Here we search for the biaxial strain in the (001) plane that gives AlB2PN2 (I-4m2) an in-plane stress of -10.608 GPa, within 1.000 GPa, using LDA in SIESTA 5.4.2. Only the settings -2.4, -1.2, +1.2 and +2.4 % are available for runs.

We start at +2.4 % and get 9.422 GPa. The current value is too high. Since more stretching needs more tensile stress, we choose -1.2 %, and the result is -5.376 GPa. From the last two runs, a linear estimate puts the target at about -2.5 %. At -2.4 %, the nearest available setting, the result is -11.170 GPa. That is close enough to -10.608 GPa, so we stop.